## Screening crystals that contain germanium for a target Debye temperature

Target: a Debye temperature of 405 K, within 8 K, among 9 crystals that contain germanium. Each candidate is calculated in turn with SevenNet-l3i5 in SevenNet 0.13.0. Earlier calculations give the volume per atom for every candidate, as listed below.

```
candidate         volume per atom (Å³)
CoPt3Ge4 (Pm)                    15.92
Ta2GeC (P3m1)                    16.69
Ta3Si2Ge4 (C222)                 15.91
Al2Ni9Ge (P-3m1)                 11.29
TiGe2O6 (C2)                     16.35
GeSnSe2 (P4/mmm)                 25.51
SrGa2Ge2O8 (P-3)                 15.76
VAl2Ge (P4/mmm)                  15.00
Zn4Si3GeAs8 (C2)                 22.80
```

Earlier results for crystals that contain germanium show that those with a larger volume per atom mostly have a lower Debye temperature. This guides the choice of candidates. A first calculation for Zn4Si3GeAs8 returns 250 K. The value is below target. A smaller volume per atom should help, so VAl2Ge (volume per atom 15.00 Å³) was run next and gives 290 K. Next, Al2Ni9Ge, picked for its smaller volume per atom of 11.29 Å³ because the last value was too low. It returns 458 K. Search status: closed without a match. Based on the results so far and the rule guiding the search, the wanted crystal should have a volume per atom between 11.29 Å³ and 15.00 Å³. None of the untried candidates falls in that range. The closest result was that of Al2Ni9Ge, at 458 K.